For Ga2S3 (Cc), the question is which pressure gives a lattice parameter a of 11.02 Å within 0.05 Å. Each run is a PBEsol calculation in the unnamed plane-wave code. The answer is limited to the computed settings, which are 0, 2, 4 and 8 GPa.

Starting at 0 GPa, the run gives 11.12 Å. So far the value is too high. It is known that pressure usually shortens the lattice parameters. Accordingly 4 GPa is tried next and yields 10.72 Å. Since the target falls between the runs at 0 GPa and 4 GPa, the next run is at 2 GPa, between them. The result is 10.88 Å. Settings 0 GPa and 2 GPa are adjacent and their results enclose the target of 11.02 Å. Neither lies within the tolerance, so the search ends without a match. The nearest result is 11.12 Å, from 0 GPa. Interpolating linearly gives about 0.8 GPa.